A screen of crystals of space group P3m1 that contain nitrogen for a chosen maximum zone-centre phonon frequency without LO shift

Goal: a maximum zone-centre phonon frequency without LO shift of 669.2 cm⁻¹, within 7.0 cm⁻¹. Candidates: 13 crystals of space group P3m1 that contain nitrogen. Method: PET-OMat-S+D3(BJ) in UPET, one candidate per run.

Earlier calculations give the bulk modulus of each candidate:

```
candidate   bulk modulus (GPa)
MgGeN2                     133
YScGaN3                    183
YScInN3                    176
ScGaInN3                   193
Al2GaP2N                   101
AlGa2In3N6                 149
YScAlN3                    199
Sc2Ga3InN6                 200
GaInN2                     143
ScAlGaN3                   230
ZnCdNCl                     47
MgSnN2                     120
LuCuIN                      80
```

Earlier results for crystals of space group P3m1 that contain nitrogen give a useful rule. A higher bulk modulus mostly comes with a higher maximum zone-centre phonon frequency without LO shift. So the bulk modulus guides the choice.

First candidate: ZnCdNCl. Result: 591.4 cm⁻¹. Since the result is too low, we choose a crystal with a higher bulk modulus. This is Al2GaP2N, at 101 GPa. Its result is 573.8 cm⁻¹. This is further from the target, not closer. So bulk modulus does not explain everything. The search continues after Al2GaP2N. Since the result is too low, we choose a crystal with a higher bulk modulus. This is YScInN3, at 176 GPa. Its result is 592.6 cm⁻¹. The result is below the target. Next: a crystal with a higher bulk modulus, namely ScAlGaN3 (230 GPa). Result: 701.1 cm⁻¹. From a straight line through the two most recent points, a bulk modulus of about 214 GPa is expected to meet the target. Among those left, Sc2Ga3InN6 (200 GPa) is nearest, and its result is 668.0 cm⁻¹. So the search ends with this crystal, close enough to 669.2 cm⁻¹.